# Setting the lattice parameter c of Al4InSb5 (R3m) through adjustment of the pressure

For Al4InSb5 (R3m), the pressure is sought at which the lattice parameter c equals 53.36 Å within 0.04 Å. The search uses r2SCAN+rVV10 as implemented in VASP. The available runs are restricted to 0, 1, 2 and 3 GPa.

A first calculation at 0 GPa returns 53.97 Å.

It is known that pressure usually shortens the lattice parameters. With the present value too high, the search therefore moves to 1 GPa, which returns 53.66 Å.

A straight line through the last two runs reaches the target at about 2.0 GPa. The nearest available setting is 2 GPa, which gives 53.37 Å.

This falls within tolerance, so the search is complete after three runs.